# Target mean nearest-neighbour distance for Na6S5O (P31m): scan of biaxial strain in the (0001) plane

Which biaxial strain in the (0001) plane gives Na6S5O (P31m) a mean nearest-neighbour distance of 2.261 Å within 0.001 Å? Runs with PBEsol in VASP answer this. Of all settings, only -1.5, -1, -0.5 and 0 % can be used for runs.

First run at −0.5 % gives 2.263 Å.

−1 % comes next, because the value is too high and stretching a crystal usually moves its atoms apart. It yields 2.260 Å.

That matches 2.261 Å within tolerance, and the search stops here, after two runs.

The setting for exactly 2.261 Å, interpolated between runs, is about −0.833 %.